## Finding a target effective hole mass among crystals that contain sodium

The task is to find, among 14 crystals that contain sodium, one with an effective hole mass of 2.84 mₑ, to within 0.10 mₑ. Each candidate is calculated separately with r2SCAN in VASP 6.6.1.

The table below lists the band gap of each candidate, taken from earlier calculations.

<table>
<tr><th>candidate</th><th>structure</th><th>band gap (eV)</th></tr>
<tr><td>NaGaS2</td><td>I-42d</td><td>3.3</td></tr>
<tr><td>Na3SbS4</td><td>I-43m</td><td>2.4</td></tr>
<tr><td>NaHf2BiO6</td><td>R3</td><td>3.7</td></tr>
<tr><td>NaTi2BiO6</td><td>R3</td><td>3.0</td></tr>
<tr><td>NaBiTeSe</td><td>P3m1</td><td>1.4</td></tr>
<tr><td>NaZr2BiO6</td><td>R3</td><td>3.7</td></tr>
<tr><td>NaAl2Ag3B2S8</td><td>C2</td><td>2.6</td></tr>
<tr><td>Na6AgAuO2</td><td>Fm-3m</td><td>1.0</td></tr>
<tr><td>NaLaHf2O6</td><td>I-42m</td><td>4.6</td></tr>
<tr><td>NaLiNb2O6</td><td>R3</td><td>3.7</td></tr>
<tr><td>Na2Cu2TeSe</td><td>P4mm</td><td>0.8</td></tr>
<tr><td>Na2HgI4</td><td>P-42m</td><td>2.3</td></tr>
<tr><td>Cs5Rb6NaO12</td><td>Pmm2</td><td>1.7</td></tr>
<tr><td>NaIrS2</td><td>P-3m1</td><td>1.4</td></tr>
</table>

Earlier data on crystals that contain sodium show a tendency that helps here. Those with a larger band gap mostly also have a larger effective hole mass, and the next candidate is chosen accordingly. The first candidate is Na2HgI4, with an effective hole mass of 1.10 mₑ. The value is too low. A larger band gap should help, so NaHf2BiO6 (3.7 eV) is next. Its result is 2.82 mₑ. That is within the tolerance of the target, and this crystal is the one we wanted.